The aim is to find which of 13 cadmium-doped crystals that contain magnesium has a substitution energy of -0.59 eV, within 0.09 eV. The substitution energy is calculated with PET-OMAD-S in UPET 0.3.1, one candidate at a time. From earlier calculations, the candidates have the following changes in volume per atom.

| candidate | crystal structure | defect | change in volume (%) |
|---|---|---|---|
| LaMg2 | cubic Laves | Cd-doped, cell of 24 atoms | -0.88 |
| Mg3Sc | Cu3Au type | Cd-doped, cell of 32 atoms | -0.60 |
| MgHgS2 | Cm | Cd-doped, cell of 32 atoms | 0.63 |
| Li11Mg | P-6m2 | Cd-doped, cell of 48 atoms | -1.34 |
| MgZn2 | P6_3/mmc | Cd-doped, cell of 36 atoms | 0.08 |
| Mg3Au | P6_3/mmc | Cd-doped, −0.8% biaxial strain in the (0001) plane, cell of 32 atoms | -0.10 |
| Mg5Ge | R32 | Cd-doped, cell of 24 atoms | -0.32 |
| Mg2Pt | antifluorite | Cd-doped, cell of 24 atoms | 0.35 |
| Mg2AgPd | Cmmm | Cd-doped, +1.2% biaxial strain in the (110) plane, cell of 32 atoms | 0.55 |
| Mg3Zn2O5 | I4/mmm | Cd-doped, cell of 50 atoms | 1.71 |
| MgIn7 | Fm-3m | Cd-doped, cell of 32 atoms | 0.29 |
| MgAl2Cu | Cmcm | Cd-doped, cell of 32 atoms | 1.02 |
| La2Mg17 | P6_3/mmc | Cd-doped, cell of 38 atoms | -0.58 |

The choice is guided by earlier results for cadmium-doped crystals that contain magnesium: where the change in volume per atom is larger, the substitution energy is mostly higher as well. Cd-doped Mg3Sc comes first and gives -0.43 eV. To lower the result, Cd-doped LaMg2 is chosen for its smaller change in volume per atom of -0.88 %. It gives -0.57 eV. This is within tolerance of the target, -0.59 eV, so this crystal is the one sought. The search took two runs.